# Finding the share of Ni replaced by Pt that gives YNiSb (half-Heusler) a wanted density

Question: at what share of Ni replaced by Pt is the density of YNiSb (half-Heusler) equal to 6.9 g/cm³, within 0.1 g/cm³? Method: PBE calculations with the unnamed code. The choice is limited to 0, 25, 50, 75 and 100 %, the only settings at which runs can be made.

The first run, at 100 %, gives 9.3 g/cm³. The first result, taken at an end of the range, was too high. That leaves settings on one side only, so we go on with 75 %, which yields 8.7 g/cm³. A linear estimate from the last two runs points to about 0 %, so we run at 0 %, the closest setting, and get 6.9 g/cm³. The result is within the tolerance, so no more runs are needed. The search took three runs.

Here are all the runs from this text, in the order they were carried out.

```
share replaced (%),density (g/cm³)
100,9.3
75,8.7
0,6.9
```